The task is to find the pressure that brings the density of FeB4 (Pnnm) to 4.85 g/cm³ within 0.01 g/cm³. I use PET-OMAD-S in UPET for each run. I can only carry out calculations at 0, 2.5, 5, 7.5 and 10 GPa and at no other setting.

At 0 GPa I obtain 4.68 g/cm³. 5 GPa is the next setting I try, because the value is too low and pressure raises the density. It yields 4.77 g/cm³.

A straight line through the last two runs reaches the target at about 9.4 GPa. The nearest available setting is 10 GPa, which gives 4.85 g/cm³. This is within the tolerance, so the search ends here after three runs.